# Finding the pressure that gives Zn4AgPd3 (R-3m) the lattice parameter c we want

At which pressure does Zn4AgPd3 (R-3m) reach a lattice parameter c of 12.301 Å, within 0.004 Å? I worked this out with PBEsol calculations in Quantum ESPRESSO. The setup allows runs at 0, 2, 4 and 6 GPa, but not at any other setting.

First I tried 6 GPa and got 12.245 Å. With the current value too low, and given that pressure usually shortens the lattice parameters, the sensible next step was 4 GPa. It produced 12.272 Å. Going by a straight line through the last two points, about 1.9 GPa should hit the target. The nearest setting, 2 GPa, gave 12.300 Å. This lands close enough to the target of 12.301 Å, and the search ended after three runs.

For reference, here are all of these runs in a table, in the order they were done.

```
pressure (GPa)   c (Å)
6               12.245
4               12.272
2               12.300
```